For Ca3Mn2O7 (Cmc2_1), the strain along [001] under uniaxial stress is varied until the volume per atom reaches 11.70 Å³, within 0.01 Å³. Each value comes from PET-OMat-S in UPET. The calculations can be run at -1.5, 0, +1.5 and +3 % and at no other settings.

We start at 0 % and obtain 11.61 Å³. The value so far is too low. Since stretching a crystal usually gives it more volume, the next setting is +1.5 %, which gives 11.70 Å³. This matches the target of 11.70 Å³ within tolerance. The search stops after two runs.